Among 11 point defects in crystals that contain tin, we look for a change in volume per atom of 0.4 % within 0.1 %. Candidates are run one after another, with PBE+D3(BJ) in GPAW.

Earlier calculations give the distance to the site's neighbours of each candidate. They are listed below.

```
candidate	crystal structure	defect	mean distance to neighbours (Å)
TiSn2S6	C2/m	Bi-doped, cell of 27 atoms	2.731
ZrSnSe2S2	P3m1	Nb-doped, cell of 24 atoms	2.553
SnPb2I6	P3m1	Bi-doped, cell of 36 atoms	3.190
ZrTiSn2S8	P3m1	12.5% P	2.488
WSnSe2S2	P3m1	Mo-doped, cell of 24 atoms	2.523
SnSeS	P3m1	12.5% Nb	2.565
GeSnS4	P3m1	In-doped, cell of 24 atoms	2.583
Sn3SeS5	P3m1	Te-doped, cell of 36 atoms	2.859
Sn2SeS3	P3m1	Ga-doped, +1% biaxial strain in the (0001) plane, cell of 24 atoms	2.526
Sn3Se5S	P3m1	Bi-doped, cell of 36 atoms	2.833
HfSnSeS3	P3m1	Cl-doped, cell of 24 atoms	2.659
```

We use a trend from earlier results for point defects in crystals that contain tin: where the distance to the site's neighbours is larger, the change in volume per atom is mostly larger. We calculate ZrTiSn2S8 with 12.5% P first and get −1.1 %. Below target. Bi-doped TiSn2S6 has a larger distance to the site's neighbours, 2.731 Å, and gives 0.0 %. Fitting a straight line to the last two results points to about 2.819 Å in distance to the site's neighbours. Among those left, Bi-doped Sn3Se5S is nearest with 2.833 Å. Its result is 0.5 %. That matches 0.4 %. The search ends after three runs.